## Among crystals of space group P3m1 that contain selenium, a crystal with the wanted minimum direct gap

Which of 13 crystals of space group P3m1 that contain selenium has a minimum direct gap of 1.907 eV, within 0.090 eV? To answer this, we run TASK calculations in GPAW, one candidate at a time. For the geometry, we rely on a prior relaxation with PBEsol.

The table below lists the known mean atomic mass of each candidate.

| candidate | mean atomic mass (u) |
|---|---|
| Hg2SeS | 128 |
| ZnHgSe2 | 106 |
| Pb2SeS | 131 |
| MgCdSeS | 62 |
| Be2Cd2TeSe3 | 76 |
| Zn2Cd2TeSe3 | 90 |
| Cd4TeSe2S | 96 |
| Cd2SeS | 84 |
| ZnCd3Se4 | 90 |
| Pb6Te2SeS3 | 139 |
| Zn2SeS | 60 |
| Cd6SeS5 | 76 |
| Pb2TeSe | 155 |

For crystals of space group P3m1 that contain selenium, earlier results link a higher mean atomic mass to a smaller minimum direct gap in most cases, and this guides the choice.

The search opens with MgCdSeS, which gives 3.349 eV. With the result above the target, we turn to a higher mean atomic mass. The candidate ZnHgSe2 has a mean atomic mass of 106 u and gives 1.011 eV. This is below the target, so we pick a crystal with a lower mean atomic mass next: Be2Cd2TeSe3, with a mean atomic mass of 76 u. It gives 2.521 eV. This is above the target, so we pick a crystal with a higher mean atomic mass next: Cd4TeSe2S, with a mean atomic mass of 96 u. It gives 1.392 eV. The value falls short of the target. We therefore try Cd2SeS, which has a lower mean atomic mass of 84 u, and obtain 2.244 eV. Since the last value is too high, the next candidate is Zn2Cd2TeSe3, with a higher mean atomic mass of 90 u. We obtain 1.924 eV. The search stops here, after six runs, because this crystal meets the target closely enough.